Which strain along [001] under uniaxial stress gives YSc2InN4 (P2/m) the required transverse strain

We search for the strain along [001] under uniaxial stress that brings the transverse strain of YSc2InN4 (P2/m) to -0.198 % within 0.020 %, using r2SCAN in VASP. The setup permits calculations at -1, -0.5, +0.5 and +1 % and at no other settings.

The first run, at +0.5 %, gives -0.107 %.

The current result is too high, and a crystal that is stretched in one direction usually shrinks across it. The search therefore tries +1 % next and obtains -0.211 %.

This is close enough to -0.198 % to meet the tolerance, so no further runs follow.